We search 13 crystals of space group I4mm for a formation energy of -1.72 eV/atom within 0.09 eV/atom. The formation energy of each candidate is calculated separately with PBE in VASP 6.6.1. Earlier calculations provide the mean nearest-neighbour distance for every candidate. The following table collects these values.

| candidate | mean nearest-neighbour distance (Å) |
|---|---|
| Ta3Nb4N7 | 2.1904 |
| KLiTa2Al2Bi2O12 | 2.0402 |
| EuAl3Ga | 2.7116 |
| LaGdCuO4 | 2.1734 |
| AlAgPtRu2 | 2.6420 |
| EuGaNi2Si | 2.4911 |
| PdPt3Si4 | 2.4444 |
| Zn2FeRu3Ge2 | 2.5651 |
| LuCo2GeSn | 2.4904 |
| Hf2Nb2MoN5 | 2.1895 |
| Pb5Te2SeS2 | 2.9487 |
| SrSn2PbO6 | 2.1793 |
| Hg5Te2SeS2 | 2.7992 |

We rely on a trend found in earlier results for crystals of space group I4mm. A larger mean nearest-neighbour distance there mostly comes with a higher formation energy. This trend informs which candidate to try. The search starts with Ta3Nb4N7, which gives -0.97 eV/atom. Since the value is too high, KLiTa2Al2Bi2O12 is taken next for its smaller mean nearest-neighbour distance of 2.0402 Å. The result is -2.34 eV/atom. From a straight line through the last two results, the target lies at a mean nearest-neighbour distance of about 2.1082 Å. The next candidate is LaGdCuO4, with 2.1734 Å. Its result is -2.65 eV/atom. The value for LaGdCuO4 went the wrong way. This shows that the mean nearest-neighbour distance is not the only factor. Since the value is too low, Hf2Nb2MoN5 is taken next for its larger mean nearest-neighbour distance of 2.1895 Å. The result is -1.15 eV/atom. This result is too high, so the next candidate should have a smaller mean nearest-neighbour distance. It is SrSn2PbO6, with a mean nearest-neighbour distance of 2.1793 Å, and gives -1.77 eV/atom. The crystal therefore meets the target. No further candidates were examined.